Looking through crystals of space group R-3m to match a required Fermi velocity

The question was which of 11 crystals of space group R-3m would reach a Fermi velocity of 5.48 ×10⁵ m/s, to within 0.30 ×10⁵ m/s. To answer it, the Fermi velocity was calculated for one candidate after another with LDA, using SIESTA 5.4.2. For each candidate, the mean nearest-neighbour distance was known from earlier calculations. The values were as follows.

| candidate | mean nearest-neighbour distance (Å) |
|---|---|
| AlInP2 | 2.575 |
| CoPtO2 | 1.898 |
| TaS2 | 2.443 |
| CoPdO2 | 1.894 |
| PtTe | 2.619 |
| CoNiO2 | 1.809 |
| Mg | 3.119 |
| TaW | 2.736 |
| Y2C | 2.434 |
| SnPb | 3.389 |
| AgAuO2 | 2.066 |

Earlier results showed a trend for crystals of space group R-3m: those with a larger mean nearest-neighbour distance mostly had a higher Fermi velocity. This guided which candidate was tried.

First, AlInP2 was calculated, giving a Fermi velocity of 5.95 ×10⁵ m/s. The value was too high. The next candidate therefore had a smaller mean nearest-neighbour distance: TaS2, with 2.443 Å, which gave 5.52 ×10⁵ m/s. This crystal was therefore the one sought, found after two runs.